Target: a volume per atom of 13.97 Å³, within 0.02 Å³, for Cu3Sn (Pmmn). Setting varied: biaxial strain in the (001) plane. Method: PBEsol in VASP. Only the settings 0, +1.2, +2.4 and +3.6 % can be computed.

Run one, at 0 %: 13.86 Å³. So far the result is too low. Because stretching a crystal usually gives it more volume, the search moves to +1.2 %. The result there is 13.97 Å³. This is within the tolerance, so the search ends.